We searched for the biaxial strain in the (001) plane that brings the volume per atom of TaIr3 (Cu3Au type) to 15.12 Å³ within 0.02 Å³, calculating each setting with vdW-DF-C09 in SIESTA. The available runs are restricted to 0, +0.75, +1.5 and +2.25 %, and intermediate settings were not computed.

Starting at +0.75 %, we obtain 14.86 Å³.

The value so far is too low, and since stretching a crystal usually gives it more volume, the next run moved to +2.25 %, which gave 15.11 Å³.

This is within the tolerance, which ends the search after two runs.